For AgMo (Cmmm), the biaxial strain in the (001) plane is varied until the in-plane stress is within 0.6 GPa of -6.8 GPa. All runs use PBEsol in GPAW. No runs are provided outside the set -1.6, -0.8, +0.8 and +1.6 %.

The search starts at +0.8 %, which gives 2.9 GPa.

-1.6 % is chosen next. The value so far is too high, and more stretching needs more tensile stress. The run with -1.6 % gives -6.7 GPa.

That lies within the tolerance, so no further runs are made.